Among 14 crystals of four elements, one with an elastic constant C44 of 24.3 GPa, within 3.0 GPa, was sought. Candidates were calculated one after another with SevenNet-0 in SevenNet. Earlier calculations had already given the formation energy for every candidate. These values are shown in the table.

\begin{tabular}{lrr}
\hline
candidate & structure & formation energy (eV/atom) \\
\hline
Y2Si3P4O3 & P-42\_1m & -1.4869 \\
AlB3As2N2 & P3m1 & -0.2130 \\
Na2GaBC2 & P-6m2 & 0.5021 \\
Nb2Cr2CN & P4mm & -0.5810 \\
InAgAuPd & P3m1 & -0.1295 \\
MgZrAl2O6 & P4/mmm & -2.6601 \\
AlGa2SbAs2 & P3m1 & -0.3053 \\
TaAlCoIr & P4mm & -0.6354 \\
LaNbSi2O8 & I-4m2 & -2.7773 \\
SrCaNb2O6 & P4/mmm & -2.7342 \\
Ba2Sn3PbO9 & P4/mmm & -1.9496 \\
CsRb3H2Br2 & I4/mmm & -0.9626 \\
Cd6Te3SeS2 & P31m & -0.5336 \\
Al2NiCuPt & P3m1 & -0.5753 \\
\hline
\end{tabular}

For crystals of four elements, earlier results indicated that the elastic constant C44 was mostly lower when the formation energy was higher. Candidates were picked on that basis.

The first calculation, for TaAlCoIr, returned 56.0 GPa. Since the value exceeded the target, InAgAuPd was chosen for its higher formation energy of -0.1295 eV/atom. Its result was 27.2 GPa. With this result inside the tolerance, the crystal was identified and no further candidates were examined. The search used two runs.